The task is to find the biaxial strain in the (10-10) plane that puts the band gap of BN (wurtzite) at 4.88 eV, with a tolerance of 0.01 eV. We calculate with LDA, using FLEUR. The geometries come from an earlier relaxation with PBEsol, not from the method used for the values. The available settings are -3.6, -2.4, -1.2 and 0 %. There are no runs at any other setting.

The first calculation, at 0 %, yields 4.95 eV. Too high at an extreme setting means the search can only move one way. The next run uses -2.4 % and returns 4.81 eV. A straight line through the last two runs reaches the target at about -1.2 %. The nearest available setting is -1.2 %, which gives 4.88 eV. At -1.2 % the result is 4.88 eV, within the tolerance. Done after three runs.